We want the biaxial strain in the (010) plane at which Mg2ZnO3 (Immm) has an in-plane stress of −6.222 GPa, within 0.500 GPa. The calculations for this are done with PBE in VASP 6.6.1. The available settings are -2, -1, +1 and +2 %, and runs can only be done at these values.

At +2 %, the first calculation gives 4.671 GPa. So far the value is too high. Here some physics helps: more stretching needs more tensile stress. Following that, we try −1 % and get −2.869 GPa. A linear estimate based on the last two runs points to about −2.3 %. At −2 %, the nearest available setting, the result is −6.132 GPa. Good, that lies within the tolerance of the target value. The search ends here.